This search covers 12 crystals that contain cadmium. We seek a mean nearest-neighbour distance of 2.84 Å within 0.02 Å. Each candidate is calculated in turn with PET-MAD-S 1.6 in UPET 0.3.1.

We already know the mean atomic mass of all candidates. The table shows it.

\begin{tabular}{lrr}
\hline
candidate & structure & mean atomic mass (u) \\
\hline
Cd2BiAsS6 & P312 & 70 \\
BaCd2P2 & P-3m1 & 85 \\
Cd3HgTe4 & P-43m & 131 \\
Li4CdP2 & R-3m & 29 \\
CsCdI2Cl & Pmmm & 107 \\
CdCu2GeS4 & I-4 & 55 \\
Cd3Os4Si3 & C2/m & 118 \\
Cd2SeS & R3m & 84 \\
CdSnTeSe & R3m & 109 \\
ZnCd5Te6 & P31m & 116 \\
CsCdCl3 & cubic perovskite & 70 \\
MgCdSeS & P3m1 & 62 \\
\hline
\end{tabular}

In earlier results for crystals that contain cadmium, a larger mean nearest-neighbour distance mostly comes with a higher mean atomic mass. Candidates are chosen with this in mind.

1. First, CdCu2GeS4: the mean nearest-neighbour distance is 2.30 Å.
2. Below the target, the search moves to a higher mean atomic mass and takes Cd3Os4Si3 (118 u). This gives 2.52 Å.
3. Since this is too low, a crystal with a higher mean atomic mass is taken next: Cd3HgTe4, with a mean atomic mass of 131 u, which gives 2.84 Å.

The result is close enough to 2.84 Å, so this is the crystal looked for.